I wanted one of 10 crystals that contain beryllium with an elastic constant C13 of 13 GPa, within 1 GPa. The candidates were calculated one by one with PBE in VASP.

These are the formation energy values from earlier calculations, one per candidate:

```
candidate    structure  formation energy (eV/atom)
Zn4BeSe5         I-4m2                      -0.704
Be2Cd2Te3Se        R3m                      -0.398
Zn2BeSeS2         P3m1                      -0.774
BeGeAs2          I-42d                      -0.175
BeInP           P4/nmm                      -0.117
ZnBeS2           P-4m2                      -0.896
LiBeAs          P4/nmm                      -0.486
BeCd2TeSe2        P3m1                      -0.528
LiBeBi        P6_3/mmc                       0.022
Be2HgS3         P6_3mc                      -0.602
```

The earlier results for crystals that contain beryllium point to a trend: a higher formation energy mostly goes along with a lower elastic constant C13. That's what guides the choice here.

First up: LiBeAs, with an elastic constant C13 of 21 GPa.

Since the result is above the target, I picked a crystal with a higher formation energy, BeGeAs2 with -0.175 eV/atom, and got 43 GPa.

BeGeAs2 went in the opposite direction to what the formation energy suggested, so the formation energy is only a rough guide. Since the result is above the target, I picked a crystal with a higher formation energy, LiBeBi with 0.022 eV/atom, and got 7 GPa.

From the last two results, a linear estimate gives a formation energy of about -0.011 eV/atom. Of the remaining crystals, BeInP is nearest with -0.117 eV/atom. Its result is 13 GPa.

It's within the tolerance, so this is the one. Total: four runs.